Using PBE in VASP, I searched for the share of Sn replaced by Si at which YMn6Ge2Sn4 (P6/mmm) has a net spin moment per atom of 0.88 μB, within 0.01 μB. The answer has to come from runs at 0, 25, 50, 75 and 100 %, as I cannot run at any other setting.

My first run was at 100 %, and the result is 0.86 μB. The first run was at an extreme setting and gave a value that was too low. Only settings on one side of it remain, so I continued with 50 %, which gives 0.91 μB. The linear estimate from the last two runs is about 80 %. I used 75 %, the nearest setting available, and it gives 0.88 μB. I accepted this value, since it lies within the tolerance, and made no further runs.